A crystal with a chosen refractive index at 193 nm from among crystals that contain oxygen

The question here is which of 11 crystals that contain oxygen has a refractive index at 193 nm of 1.596, within 0.030. The refractive index at 193 nm is calculated with TASK in VASP 6.6.1, for one candidate at a time. All structures had first been relaxed with r2SCAN, and the present calculations were carried out on these relaxed structures.

As a starting point, the following table lists the band gap for each candidate, as known from earlier calculations.

| candidate | structure | band gap (eV) |
|---|---|---|
| WO2 | Pbca | 0.0 |
| Ba2ZrHfO6 | P4/mmm | 4.5 |
| Ta2ZnO6 | P4_2/mnm | 4.0 |
| LaSeO | Cmce | 1.2 |
| SrNbO3 | R-3c | 0.0 |
| BaSnO3 | cubic perovskite | 2.3 |
| La2ScAlO6 | R-3 | 5.6 |
| Ti3Bi4O12 | I4/mmm | 2.4 |
| Ba2HfTiO6 | P4/mmm | 2.7 |
| Ba2PdPbO4 | I4/mmm | 0.0 |
| LaSO | Cmce | 2.3 |

The candidates are chosen with a rule drawn from earlier results for crystals that contain oxygen, in which those with a larger band gap have mostly shown a higher refractive index at 193 nm. The search starts with Ba2HfTiO6, and the result is 1.875. Since the result exceeds the target, we turn to a smaller band gap and take LaSeO, with 1.2 eV, which gives 2.454. The result for LaSeO departs from the target, against the rule of thumb, which makes clear that the band gap is not all that counts. The search proceeds nonetheless. Since the result exceeds the target, we turn to a smaller band gap and take WO2, with 0.0 eV, which gives 1.602. This meets the target 1.596 within the tolerance, and the search among the crystals concludes after three runs.